**Finding a target density for Ge5Se3S2 (C2/m) by varying the pressure**

Here we search for the pressure that gives Ge5Se3S2 (C2/m) a density of 5.453 g/cm³, with a tolerance of 0.006 g/cm³, by running PBEsol calculations in VASP. Runs are available at 0, 0.5, 1 and 1.5 GPa and at no other settings.

Our starting point is 0.5 GPa, which gives 5.420 g/cm³. Our current value is too low. Because pressure raises the density, the next run uses 1.5 GPa, and the result is 5.492 g/cm³. Drawing a straight line through the last two results, we expect the target near 0.96 GPa. We run at 1 GPa, the closest setting we can use, and get 5.456 g/cm³. We are now close enough to the target of 5.453 g/cm³, and the search is complete after three runs.